# Locating a crystal with a specified formation energy among crystals that contain scandium

Of 10 crystals that contain scandium, the aim was to identify one with a formation energy of −0.9673 eV/atom, to within 0.0400 eV/atom. The formation energy was obtained with AM05 in SIESTA, candidate by candidate. Earlier calculations had provided the volume per atom for every candidate. These values are given in the following table.

```
candidate  structure  volume per atom (Å³)
ScV2BrN2       P-6m2                12.675
Li2ScRhO4      P-3m1                12.132
Sc3AuPt2       P-3m1                17.828
Sc2Tl       P6_3/mmc                22.676
ScBN2           P3m1                 9.990
ScInN2          P3m1                14.939
ScAlN2          P3m1                12.315
Sc2AlInN4         Cm                10.918
ScGaN2          P3m1                12.909
Sc2O3           R-3c                11.584
```

For crystals that contain scandium, a larger volume per atom had mostly coincided with a higher formation energy in earlier results, so candidates were selected with this in mind. The search began with ScV2BrN2, which gave −1.1098 eV/atom. The result was too low. A candidate with a larger volume per atom was therefore chosen, ScGaN2 at 12.909 Å³, and it gave −1.2026 eV/atom. The calculation for ScGaN2 did not follow the rule of thumb and led away from the target, so the volume per atom was not the only factor. Further candidates were then tried. Since the result was too low, the next candidate was chosen with a larger volume per atom. This was ScInN2 (14.939 Å³), which gave −0.9644 eV/atom. It was thus the crystal the search had aimed at, and no further candidates were examined.